### A crystal with a set mean nearest-neighbour distance among crystals that contain silicon

14 crystals that contain silicon are candidates. Target mean nearest-neighbour distance: 1.9078 Å, within 0.0300 Å. Each is calculated in turn with optB88-vdW in CP2K 2026.2.

Mean atomic mass, already known, for each candidate:

| candidate | structure | mean atomic mass (u) |
|---|---|---|
| Zr3NbSi2Ge2 | Pm | 71.0 |
| MoSi3C4 | P3m1 | 28.5 |
| Ta2Mo2Si5Ge3 | Amm2 | 76.0 |
| Zr3HfSi2Ge2 | Pm | 81.7 |
| YOs2Si2 | I4/mmm | 105.1 |
| ZnAu2SiSe4 | I-4 | 100.4 |
| TaSi | rock salt | 104.5 |
| Si3Ge2C5 | P3m1 | 29.0 |
| SiGe2Sn | Fmm2 | 73.0 |
| TiSiGeN4 | Cm | 29.2 |
| TiMoSi2 | Pmc2_1 | 50.0 |
| Ti6V3WSi6 | P312 | 49.5 |
| SiSn3 | R3m | 96.1 |
| WSiC2 | P3m1 | 59.0 |

In earlier results for crystals that contain silicon, the mean nearest-neighbour distance is mostly larger when the mean atomic mass is higher. This is used to pick candidates.

Start with YOs2Si2. Its mean nearest-neighbour distance is 2.5572 Å. This is too high, so a crystal with a lower mean atomic mass is taken next: TiMoSi2, whose mean atomic mass is 50.0 u. It gives 2.4973 Å. The result is too high, so MoSi3C4 follows, its mean atomic mass lower at 28.5 u. Result 1.9109 Å. This is the crystal sought, found after three runs.